Calculations with PBEsol in GPAW are used to find the strain along a shortest lattice vector under uniaxial stress at which As4Se3S3 (single layer) has an effective hole mass of 0.502 mₑ, to within 0.006 mₑ. The choice is limited to 0, +1, +2 and +4 %, because runs were possible only at these settings.

A first run at 0 % results in 0.489 mₑ. With the first run at the limit of the range and its value too low, only the settings on the far side were left to try. +1 % came next and gave 0.517 mₑ. Settings 0 % and +1 % are neighbours, and their results bracket 0.502 mₑ. Since neither result falls within the tolerance, no setting was found. The closest result, 0.489 mₑ, belongs to 0 %. A linear estimate places the target at about +0.5 %.